We want to know at what share of Zn replaced by Mg the band gap of ZnS (zinc blende) comes to 3.2 eV, give or take 0.1 eV. To find out, we run r2SCAN in VASP. The available settings are 0, 25, 50, 75 and 100 %. Nothing in between can be computed.

Starting at 100 %, we obtain 4.2 eV.

The first run used the setting at one end of the range, and its result was already too high. That leaves only the settings on one side, so the next run uses 50 %, which gives 3.2 eV.

The result lies within the tolerance, which completes the search.